Which of the crystals that contain silicon has the wanted minimum direct gap

Here the question is which of 12 crystals that contain silicon gives a minimum direct gap of 7.9 eV. A deviation of 0.2 eV is allowed. The minimum direct gap is calculated candidate by candidate, using HSEsol in VASP 6.6.1. The structures came from an earlier relaxation. That relaxation used PBEsol. For each candidate, the mean atomic mass is known in advance. It is shown below.

| candidate | mean atomic mass (u) |
|---|---|
| Li4Hf2SiGeO10 (P-4m2) | 35.9 |
| RuSi (P2_13) | 64.6 |
| Ru4Si3Ge (R3) | 70.1 |
| Si3GeC4 (P3m1) | 25.6 |
| Si9Ge (I-4) | 32.5 |
| Si5Ge3 (P-43m) | 44.8 |
| SiO2 (P3_121) | 20.0 |
| ZrSiC2 (P3m1) | 35.8 |
| Si15Ge (Amm2) | 30.9 |
| Si2GeSnSe8 (P2) | 73.3 |
| HfSi5N8 (F-43m) | 30.8 |
| Hf2SiPbO8 (I-4m2) | 60.0 |

Earlier results cover crystals that contain silicon. In them, the minimum direct gap is mostly smaller where the mean atomic mass is higher. This helps decide which candidate to try.

Si15Ge is calculated first. The result is 1.2 eV. The result is below the target. A crystal with a lower mean atomic mass is needed. SiO2 has a mean atomic mass of 20.0 u, and it gives 7.9 eV. The search ends here. This crystal is the one sought.